### Biaxial strain in the (001) plane and the density of Hf3VCN3 (I4mm)

The task for Hf3VCN3 (I4mm) is to find the biaxial strain in the (001) plane that brings its density to 11.597 g/cm³, within 0.020 g/cm³, using PET-OMat-S calculations in UPET. Only -1, -0.5, 0, +0.5 and +1 % are available as settings for the runs.

At -1 %, the first calculation returns 11.849 g/cm³. Current result is too high, and stretching a crystal usually lowers its density. That points to 0 %, which comes out at 11.679 g/cm³. The target should fall at about +0.48 %, going by a straight line through the last two runs. +0.5 % is the nearest available choice and gives 11.595 g/cm³. This meets the tolerance. Search finished.